## Matching of a target band gap within a set of crystals of space group P3_221

Among 10 crystals of space group P3_221, the one with a band gap of 6.58 eV, within 0.20 eV, is sought. The band gap is calculated for one candidate at a time with r2SCAN in GPAW. The table below summarizes the mean atomic mass of each candidate, which does not need to be calculated.

```
candidate  mean atomic mass (u)
GeO2                       34.9
S                          32.1
CO2                        14.7
TiO2                       26.6
HfO2                       70.2
CdSe                       95.7
SnO2                       50.2
SiO2                       20.0
HgS                       116.3
HgTe                      164.1
```

Among crystals of space group P3_221, earlier results indicate that the band gap is mostly smaller where the mean atomic mass is higher. This trend was used in selecting candidates.

The calculation for HgS, chosen as the first candidate, gives 1.76 eV. Since the value is too low, the search moves to a lower mean atomic mass. For CO2, with 14.7 u, 6.99 eV is obtained. A linear estimate from the two most recent results points to a mean atomic mass of about 22.7 u. The nearest remaining candidate is SiO2, with 20.0 u, for which 6.60 eV is obtained. This is within the tolerance of the target, 6.58 eV, and this crystal is therefore identified as the one sought. The search ended after three runs.